The question is which of 8 crystals of the CdI2 type has a minimum direct gap of 0.455 eV, within 0.060 eV. The minimum direct gap is calculated with optB88-vdW in CP2K, one candidate at a time.

The mean atomic mass is already known for every candidate, as listed below.

| candidate | mean atomic mass (u) |
|---|---|
| SnSe2 | 92 |
| SnS2 | 61 |
| SiO2 | 20 |
| ZrS2 | 52 |
| SiSe2 | 62 |
| SiS2 | 31 |
| ZrSe2 | 83 |
| TiO2 | 27 |

To pick the next candidate, it helps that earlier results for crystals of the CdI2 type show the minimum direct gap mostly falling as the mean atomic mass rises: a higher mean atomic mass tends to mean a smaller minimum direct gap.

1. The first candidate is SiS2, and its minimum direct gap comes out as 2.054 eV.
2. That is too high, so a crystal with a higher mean atomic mass comes next: ZrS2, whose mean atomic mass is 52 u. It gives 1.435 eV.
3. From a linear estimate, the target should be near a mean atomic mass of 85 u. Among the remaining crystals, ZrSe2 (83 u) is closest and gives 1.105 eV.
4. To bring the value down, SnSe2 is next, as its mean atomic mass is higher (92 u). The result is 0.441 eV.

With that, the search is over, since this crystal meets the target within tolerance.